The lattice parameter c of Zr2Hf2SeS7 (Cm) should come to 7.083 Å, within 0.030 Å. Calculations in VASP with HSE06 show at which pressure this happens. Runs are possible only at 0, 2, 4 and 8 GPa.

The first run, at 0 GPa, gives 7.317 Å. The current result is too high. It is known that pressure usually shortens the lattice parameters. This points to 4 GPa, which gives 7.143 Å.

The change points the right way but falls short. We continue to 8 GPa and get 7.013 Å. No setting reaches 7.083 Å within the tolerance. 4 GPa and 8 GPa are neighbours, and their results bracket the target, but neither lies within the tolerance. The closest is 4 GPa, with 7.143 Å. A straight line between the two results reaches 7.083 Å at about 5.8 GPa.